The task is to find a biaxial strain in the (110) plane for MnIr (P4/mmm). At that biaxial strain in the (110) plane, the in-plane stress should be −5.6 GPa, within 1.0 GPa. Calculations with PBE in VASP answer this. The settings at which a calculation may be performed are restricted to -2.4, -1.2, +1.2 and +2.4 %.

The search begins at −2.4 %. There the value is −12.2 GPa.
So far the result was too low. It is known that more stretching needs more tensile stress. That pointed to +1.2 % as the next setting. The run gave 4.8 GPa.
A linear estimate puts the target near −1.0 %. The nearest setting available is −1.2 %. There the result is −5.6 GPa.
This result is within the tolerance. In total the search used three runs.